Target: a volume per atom of 12.53 Å³ for Ti2Mo2CN (I-4m2), to within 0.03 Å³. Variable: biaxial strain in the (100) plane. Calculations: PET-OMAD-S, UPET. Calculations are available only at -1.2, 0, +1.2 and +2.4 %.

Run 1: −1.2 %, result 12.11 Å³.

It is known that stretching a crystal usually gives it more volume. As the value so far is too low, the search continued with 0 %. The result was 12.32 Å³.

A straight line through the last two results puts the target near +1.2 %. At +1.2 %, the nearest setting available, the value is 12.52 Å³.

This satisfies the tolerance for the target value 12.53 Å³, and the search ends after three runs.